Which of 9 films with (11-20) faces that contain bromine has a surface energy of 0.382 J/m², within 0.010 J/m²? Candidates are calculated one at a time with PET-OMAD-S using UPET 0.3.1.

Earlier calculations give the mean nearest-neighbour distance for every candidate. They are listed here.

```
candidate          crystal structure    film  mean nearest-neighbour distance (Å)
Na4TlBrCl4(11-20)               R-3m   8.1 Å                               2.7513
Zn2AsBr(11-20)                   R3m   4.0 Å                               2.3655
KSn2AsBr2(11-20)               P-6m2   6.3 Å                               2.9318
Sn2SbBr(11-20)                 P-6m2   8.5 Å                               2.9465
LiCuBrCl(11-20)                 P3m1   7.8 Å                               2.2976
Na2BrCl(11-20)                  R-3m  10.4 Å                               2.7820
CaCdAsBr(11-20)                P-6m2   4.8 Å                               2.6769
Mg2BrCl3(11-20)                P-6m2   4.3 Å                               2.4323
CuAgBr2(11-20)                   R3m   6.1 Å                               2.4325
```

Earlier results for films with (11-20) faces that contain bromine show a trend. Those with a larger mean nearest-neighbour distance mostly have a higher surface energy. This trend guides the choice of candidates. First, CuAgBr2(11-20) is calculated. It gives 0.029 J/m². This is too low. So a crystal with a larger mean nearest-neighbour distance is next: Sn2SbBr(11-20), with 2.9465 Å. It gives 0.378 J/m². This crystal is the one that was searched for.